Goal: one of 14 crystals that contain nitrogen with an effective hole mass of 1.451 mₑ, within 0.040 mₑ. Candidates are calculated singly with PBEsol in VASP 6.6.1.

From earlier calculations I already have the minimum direct gap for every candidate:

| candidate | minimum direct gap (eV) |
|---|---|
| BN (zinc blende) | 8.8 |
| ZnGeN2 (R-3m) | 1.0 |
| YAl2InN4 (Pmm2) | 1.3 |
| Sc5InN6 (P2/m) | 0.4 |
| Y5AlN6 (P31m) | 1.6 |
| TaInN2O (C2/m) | 0.7 |
| Y2Sc2InN5 (R-3m) | 1.2 |
| Sc2Al2GaN5 (R3m) | 2.8 |
| Sc2BN3 (P6_3mc) | 2.7 |
| YAlGa4N6 (Cm) | 2.2 |
| Sc5In2N7 (I-4m2) | 1.7 |
| Sc3Al2InN6 (Pmm2) | 0.9 |
| CaSiN2 (I-42d) | 4.2 |
| Y2GaIn3N6 (Cm) | 1.1 |

In earlier results for crystals that contain nitrogen, the effective hole mass was mostly larger when the minimum direct gap was larger. This guides the search.

I start with Sc2BN3, which gives 2.475 mₑ.

The result is above the target. Next is Sc5InN6, with a smaller minimum direct gap of 0.4 eV, which gives 0.415 mₑ.

Drawing a straight line through the last two points, I expect the target near a minimum direct gap of 1.6 eV. I take Y5AlN6, at 1.6 eV the nearest one left, and get 0.506 mₑ.

The result is below the target. Next is YAlGa4N6, with a larger minimum direct gap of 2.2 eV, which gives 1.458 mₑ.

This crystal meets the target, and I end the search.